The aim was to find which of 9 crystals of space group Pmm2 had a Young's modulus of 255 GPa, within 8 GPa. The Young's modulus was calculated with PET-OMat-S in UPET 0.3.1 for one candidate at a time.

For each candidate, the mean nearest-neighbour distance obtained in earlier calculations is listed in the table that follows.

| candidate | mean nearest-neighbour distance (Å) |
|---|---|
| TiWSiC | 2.287 |
| MnCo2Ni | 2.457 |
| Co2RhIr | 2.561 |
| InAg6Sn | 2.932 |
| TiV2WN4 | 2.106 |
| Ag2Pt2WMo3 | 2.745 |
| WMoSiC | 2.293 |
| Al5InAs4P2 | 2.458 |
| Li3Al2Pd3 | 2.646 |

For crystals of space group Pmm2, previous results indicated that the mean nearest-neighbour distance and the Young's modulus mostly moved in opposite directions, those with a larger mean nearest-neighbour distance having a lower Young's modulus. This informed the selection. Starting with TiV2WN4, the calculation gave 569 GPa. As the value exceeded the target, the next candidate was Li3Al2Pd3, whose mean nearest-neighbour distance was larger at 2.646 Å. The result was 79 GPa. A linear estimate based on the last two results gave a mean nearest-neighbour distance of about 2.452 Å. The candidate MnCo2Ni, with 2.457 Å, was closest and resulted in 208 GPa. The value lay below the target, so the search moved to a smaller mean nearest-neighbour distance. For WMoSiC, with 2.293 Å, the calculation gave 259 GPa. With this result the search was complete, as the crystal met the target.